For Ni5Ru3Si2Ge2 (P3m1), we want the biaxial strain in the (0001) plane that gives a density of 9.36 g/cm³ within 0.01 g/cm³. Calculations with PBEsol in Quantum ESPRESSO settle this. Runs are possible only at the following settings: -0.8, 0, +0.8 and +1.6 %.

We start at 0 % and obtain 9.29 g/cm³.

The value so far is too low. Since stretching a crystal usually lowers its density, the next run uses −0.8 %, which gives 9.36 g/cm³.

This result is close enough to 9.36 g/cm³, so we stop here.